## A wanted volume per atom for Ti4In2CN (P-3m1) by adjusting the strain along [11-20] under uniaxial stress

Calculations with PBEsol in VASP 6.6.1 are used to find the strain along [11-20] under uniaxial stress at which the volume per atom of Ti4In2CN (P-3m1) equals 14.25 Å³ within 0.03 Å³. The choice is limited to -3, -1.5, 0, +1.5 and +3 %, since calculations are possible at these settings and at no others.

The first run, at 0 %, gives 14.38 Å³.

It is known that stretching a crystal usually gives it more volume. Because the current value is too high, the next run used −1.5 % and obtained 14.26 Å³.

This is within the tolerance. The search is complete after two runs.